Target: a minimum direct gap of 2.057 eV for ZnGa2S4 (I-42m), within 0.010 eV, set by thickness of a film with (101) faces. Runs use PBEsol in the unnamed plane-wave code. Settings other than 4.6, 9.3, 13.9 and 18.6 Å are not available.

First run: 18.6 Å, with 1.860 eV.
Since the first run, at an extreme setting, came out too low, only the settings on one side remain. Setting 9.3 Å follows and gives 2.057 eV.
This meets the target within the tolerance, and no further runs are needed.